A search for a given minimum direct gap among crystals that contain boron

We search 10 crystals that contain boron for a minimum direct gap of 4.57 eV, within 0.10 eV, using LDA calculations in Quantum ESPRESSO, one candidate after another. Before starting, look at the mean nearest-neighbour distance of the candidates, which earlier calculations provide:

<table>
<tr><th>candidate</th><th>mean nearest-neighbour distance (Å)</th></tr>
<tr><td>KLi2BN2 (I4/mmm)</td><td>1.8225</td></tr>
<tr><td>In3BP4 (P-43m)</td><td>2.2109</td></tr>
<tr><td>AlIn3B2N6 (P31m)</td><td>1.7452</td></tr>
<tr><td>InBN2 (P3m1)</td><td>1.6889</td></tr>
<tr><td>AlBO3 (R-3c)</td><td>1.4813</td></tr>
<tr><td>BN (Fmm2)</td><td>1.4380</td></tr>
<tr><td>InBO3 (R-3c)</td><td>1.5266</td></tr>
<tr><td>GaBO3 (R-3c)</td><td>1.4932</td></tr>
<tr><td>BP (wurtzite)</td><td>1.9404</td></tr>
<tr><td>Al5BPN5 (P3m1)</td><td>1.8390</td></tr>
</table>

Among crystals that contain boron, earlier results show that a larger mean nearest-neighbour distance mostly goes with a smaller minimum direct gap. We use this to choose the next candidate.

The search begins with AlBO3, whose minimum direct gap is 5.91 eV. Too high. A larger mean nearest-neighbour distance is needed, so InBN2 (1.6889 Å) is next, giving 0.90 eV. Taking a straight line through the last two points, the target falls at a mean nearest-neighbour distance of about 1.5368 Å. Nearest among the rest is InBO3 at 1.5266 Å, giving 3.62 eV. From a linear estimate based on the last two results, the target lies near a mean nearest-neighbour distance of 1.4699 Å. We take GaBO3 (1.4932 Å) and get 4.54 eV. This crystal matches the target of 4.57 eV within the tolerance, so it is the one we were looking for.